The question here is which of 12 crystals that contain tin has an elastic constant C33 of 78.3 GPa, within 8.0 GPa. We calculate the elastic constant C33 for one candidate at a time with SevenNet-0 in SevenNet 0.13.0. Here is the mean nearest-neighbour distance of each candidate, taken from earlier calculations.

| candidate | structure | mean nearest-neighbour distance (Å) |
|---|---|---|
| LaSnO | P4/nmm | 2.61 |
| CoRuSn8 | I-4c2 | 2.73 |
| SrSn2PbO6 | P4/mmm | 2.23 |
| Mn6InSnC2 | P4/mmm | 2.12 |
| NiSnBi2O6 | R3 | 2.13 |
| SnSiO4 | P-3m1 | 1.74 |
| Fe4Si3Sn | R3 | 2.34 |
| Sc2Al2SnC2 | R3m | 2.22 |
| Ge5SnPb4 | I-4m2 | 2.77 |
| BaSnSO2 | P4/mmm | 2.40 |
| Sr2HfSnO6 | P4/m | 2.19 |
| BaHfSnPbO6 | P4/mmm | 2.25 |

Among crystals that contain tin, a larger mean nearest-neighbour distance has mostly gone together with a lower elastic constant C33 in earlier results, which helps guide the choice here. Starting with BaHfSnPbO6, we get 284.3 GPa. That is too high, so we pick a crystal with a larger mean nearest-neighbour distance next: Ge5SnPb4, whose mean nearest-neighbour distance is 2.77 Å. It gives 54.1 GPa. Drawing a straight line through the last two points, the target should be near a mean nearest-neighbour distance of 2.72 Å. We take CoRuSn8 (2.73 Å), the nearest one left, and get 83.2 GPa. So this crystal matches within the tolerance, and the search stops here.